Ca2GeSnF8 (P4mm): setting the change in volume per atom by adjusting the pressure

To find the pressure at which Ca2GeSnF8 (P4mm) has a change in volume per atom of -2.4 % (within 0.3 %), I did a series of r2SCAN+rVV10 runs with the unnamed plane-wave code. We can run at 1, 2, 3 and 4 GPa, but not at anything in between or beyond those.

To begin with I did a run at 2 GPa and got -4.4 %. Since the result is below the target and one run says nothing about the direction, I ran a second calculation at 3 GPa, which came to -6.0 %.

Going by a straight line through the two most recent runs, the target should lie near 0.7 GPa. I used the nearest available setting, 1 GPa, which gave -2.4 %. That falls within the tolerance, so no further runs were needed.